To find an elastic constant C44 of 74 GPa within 2 GPa among 10 crystals of space group P3m1 that contain carbon, the candidates are calculated one by one with SevenNet-0 in SevenNet.

The formation energy of the candidates, as obtained in earlier calculations, is summarised in the following table.

| candidate | formation energy (eV/atom) |
|---|---|
| TiWC | -0.56 |
| Li3LaSeC | -0.55 |
| Si3SnC2 | 0.55 |
| Ti2NbAlC2 | -0.77 |
| Si3GeSn2C4 | 0.25 |
| TiNbCN | -0.82 |
| HfNb2CN2 | -1.05 |
| HfSi3C4 | -0.22 |
| TaNbC | -0.59 |
| ZrSi2C3 | -0.14 |

Among crystals of space group P3m1 that contain carbon, a higher formation energy mostly goes with a smaller value of elastic constant C44, according to earlier results. The search makes use of this.

For Li3LaSeC, the first candidate, the calculation gives 31 GPa. The result lies below the target. The search therefore moves to HfNb2CN2, whose formation energy is lower at -1.05 eV/atom, and obtains 131 GPa. A linear estimate from the last two results puts the target near a formation energy of -0.77 eV/atom. The nearest remaining candidate is Ti2NbAlC2 (-0.77 eV/atom), which yields 69 GPa. A straight line through the last two results places the target at a formation energy of about -0.79 eV/atom. Of the remaining candidates, TiNbCN comes closest with -0.82 eV/atom, and it gives 74 GPa. The crystal therefore meets the requirement, and no further candidate is examined.